Candidates come from a set of 11 films that contain oxygen, and PBEsol calculations in VASP give the electron affinity of each in turn until one reaches 6.15 eV, within 0.10 eV. For each candidate, earlier calculations supply the band gap, shown in the table that follows.

```
candidate         crystal structure    film  band gap (eV)
ScIn2Cu3O6(010)                C2/m   4.9 Å            0.8
ScAl2InO6(10-10)              P-3m1   5.6 Å            2.4
TaInO4(001)                    P2/c   7.8 Å            2.6
BaWO4(110)                 I4_1/amd   5.7 Å            4.7
MgV2O6(010)                    C2/m   6.9 Å            2.7
MgTiO3(0001)                    R-3   9.2 Å            3.6
CaTiO3(001)                    Pnma  10.7 Å            2.7
MoPbO4(001)                  I4_1/a   9.0 Å            2.4
LaTaSi2O8(100)                I-4m2   6.9 Å            3.2
TiSiO4(010)                    Cmmm   9.5 Å            0.6
ZrGeO4(010)                    Cmmm  16.7 Å            1.0
```

Among films that contain oxygen, a larger band gap mostly goes with a smaller electron affinity, according to earlier results. The search uses this to choose among the candidates.

A calculation on LaTaSi2O8(100) opens the search and returns 4.08 eV. The result lies below the target. We move to a smaller band gap and take ZrGeO4(010) (1.0 eV), which yields 6.21 eV. That identifies the crystal in question, which ends the search after two runs.